For MgO (rock salt), what share of Mg replaced by Zn gives a refractive index of 1.777 within 0.030? Calculations with PBEsol, done in VASP 6.6.1, will tell us. Runs were not possible at arbitrary settings. We could use 0, 25, 50, 75 and 100 % and no others.

To start, we try 25 %, which gives 1.927. The result lies above the target, but from a single run the right direction is unknown. A run at 50 % gives 2.067. The last step went the wrong way, so we try 0 %, on the other side. It gives 1.779. That is close enough to the target of 1.777, and no further runs were needed. In total the search took three runs.

To see the runs side by side, the table below gives each of them in the order it was carried out.

```
share replaced (%)  long-wavelength refractive index
25                                             1.927
50                                             2.067
0                                              1.779
```